The question here is which of 8 crystals of space group R3m that contain iodine has a band gap of 0.400 eV, within 0.100 eV. The band gap is calculated with r2SCAN+rVV10 in VASP 6.6.1, for one candidate at a time. The geometries on which these values rest were obtained earlier by relaxation with PBE+D3(BJ). The table below lists the mean atomic mass, already known, for each of the candidates.

```
candidate	mean atomic mass (u)
ZrHfI2N2	91.9
LaYGeI2	110.8
CdI2	122.1
Cd2PI	95.7
NiICl	73.7
RbNaI2O8	40.9
MoAsI	99.3
Hg2AsI	150.8
```

Earlier results for crystals of space group R3m that contain iodine show that those with a higher mean atomic mass mostly have a smaller band gap. This guides the choice among the candidates.

A first calculation, for RbNaI2O8, gives 2.978 eV.

Since the result exceeds the target, we turn to a higher mean atomic mass and take LaYGeI2, with 110.8 u, which gives 0.468 eV.

The calculation for LaYGeI2 gives 0.468 eV, which meets the target, so LaYGeI2 is the crystal sought.